Finding the biaxial strain in the (100) plane for a target density in InCuBr4 (C2/m)

At which biaxial strain in the (100) plane does the density of InCuBr4 (C2/m) come to 5.08 g/cm³, within 0.02 g/cm³? This is answered with calculations in VASP, using r2SCAN+D3(BJ). Runs can be carried out at -2.4, -1.2, 0, +1.2 and +2.4 % and at no other settings.

The first setting tried is 0 %. The calculation gives 5.16 g/cm³. The last value was too high. It is known that stretching a crystal usually lowers its density. We therefore try +1.2 %. With this setting the result is 5.08 g/cm³. This value is close enough to 5.08 g/cm³. The search ends after two runs.